Using the share of Hg replaced by Al to bring the lattice parameter a of HgSe (zinc blende) to a wanted value

The task in this exercise is to find the share of Hg replaced by Al that brings the lattice parameter a of HgSe (zinc blende) to 6.0842 Å, to within 0.0010 Å, using LDA as implemented in CP2K. Calculations are available only at the following settings: 0, 3.7, 6.25 and 12.5 %.

A first calculation at 12.5 % returns 6.0610 Å. Since the opening run sat at an end of the available settings and fell short of the target, the search can move in one direction only. The next candidate is 3.7 %, which yields 6.0777 Å. A straight line through the last two runs reaches the target at about 0.3 %. The nearest available setting is 0 %, which gives 6.0838 Å. With this result inside the tolerance, the search ends after three runs.